I wanted to find the thickness of a film with (11-20) faces at which AlTlAsP (P3m1) has a surface energy of 0.435 J/m², give or take 0.004 J/m², and used r2SCAN in VASP 6.6.1 to get there. Runs are only possible at 6.2, 8.2, 10.3 and 12.3 Å, so I'll stick to those.

First I tried 10.3 Å. That gives 0.428 J/m².

That is too low, and one run doesn't tell me which way to go, so I made a second run at 8.2 Å. It gives 0.437 J/m². That falls inside the tolerance, and the search took two runs in total.